The task was to determine the share of Ga replaced by Al that brings the lattice parameter a of GaInTeSe (single layer) to 4.020 Å within 0.001 Å. I used PET-OMAD-S in UPET for this. As it stands, we can compute results at 0, 25, 50, 75 and 100 % and at no other settings.

At 50 %, the first calculation gave 4.014 Å. The result is too low, but a single run cannot indicate the direction. A second run at 75 % gave 4.009 Å. Drawing a straight line through the last two results, one arrives at about 20 %. The closest setting available is 25 %, and it gave 4.017 Å. A linear estimate from the last two runs places the target at about 6 %. I ran the nearest available setting, 0 %, and obtained 4.020 Å. As this is within the tolerance, no further runs were needed. The search took four runs in total.